Finding the pressure that gives CoCuAg2 (Pmm2) a chosen Fermi velocity

This section follows a search for the pressure at which the Fermi velocity of CoCuAg2 (Pmm2) equals 2.89 ×10⁵ m/s within 0.01 ×10⁵ m/s, using PBE in GPAW. The atomic positions and cell shapes had already been relaxed with PBEsol before the present calculations. We cannot choose the setting freely, because runs are possible only at 0, 3, 6, 9 and 12 GPa.

A first calculation at 0 GPa yields 2.74 ×10⁵ m/s. Since the first run, made at the end of the range, gave a value that was too low, every setting that could raise it lies on the same side. We take 3 GPa next and find 2.78 ×10⁵ m/s. The linear estimate from the last two runs is about 11.3 GPa. The nearest available setting is 12 GPa, and there the value is 2.89 ×10⁵ m/s. Since this lies within the tolerance, no further runs are needed. In total the search took three runs.